This search covered 15 crystals with the rock-salt structure and sought a minimum direct gap of 3.68 eV, within 0.20 eV. Each candidate was calculated individually with PBE0@PBE using GPAW. All calculations used structures previously relaxed with r2SCAN.

Each candidate is listed below together with its known mean atomic mass.

| candidate | mean atomic mass (u) |
|---|---|
| RbBr | 82.7 |
| MgTe | 76.0 |
| CaSe | 59.5 |
| KF | 29.0 |
| LiI | 66.9 |
| ZnO | 40.7 |
| PbTe | 167.4 |
| BaTe | 132.5 |
| BaSe | 108.2 |
| BaS | 84.7 |
| CsCl | 84.2 |
| NaBr | 51.4 |
| LiF | 13.0 |
| SrS | 59.8 |
| SrTe | 107.6 |

Previous results on crystals with the rock-salt structure showed the mean atomic mass and the minimum direct gap mostly moving in opposite directions, those with a higher mean atomic mass having a smaller minimum direct gap. This guided the search. We began with BaTe, which gave 3.41 eV. To raise the result, we selected BaSe, whose mean atomic mass of 108.2 u was lower, and obtained 3.77 eV. The search among crystals ended here, as this candidate matched the target within the tolerance.